# Selecting from crystals that contain aluminium a crystal with a wanted minimum direct gap

Task: search 14 crystals that contain aluminium for a minimum direct gap of 0.93 eV within 0.20 eV, running r2SCAN+D4 in VASP for one candidate at a time. A separate method, PBE, was used to relax the structures first.

The mean atomic mass of each candidate is already known:

\begin{tabular}{lrr}
\hline
candidate & structure & mean atomic mass (u) \\
\hline
Al3InN4 & P-43m & 31 \\
Al3InAs4 & R3m & 62 \\
Ga3AlAs4 & P3m1 & 67 \\
AlIn7As6P2 & Pm & 84 \\
Al3GaSbAs2P & Amm2 & 57 \\
AlB3N4 & P3m1 & 14 \\
AlIn3As4 & R3m & 84 \\
CaLiAlF6 & P-31c & 21 \\
Al3GaO6 & Cm & 25 \\
Al2GaInO6 & P-6m2 & 33 \\
AlInHgTe2Se2 & C2 & 108 \\
Al3BiO6 & Cm & 39 \\
AlInHgSe2S2 & C2 & 81 \\
Al2AsP & R3m & 40 \\
\hline
\end{tabular}

Use the trend found earlier for crystals that contain aluminium: a higher mean atomic mass mostly means a smaller minimum direct gap.

1. First, Al2GaInO6. Its minimum direct gap comes out as 2.44 eV.
2. Since the value is too high, Al3GaSbAs2P follows, its mean atomic mass being higher at 57 u. It yields 1.02 eV.

Its value matches 0.93 eV within the tolerance, so this is the crystal looked for.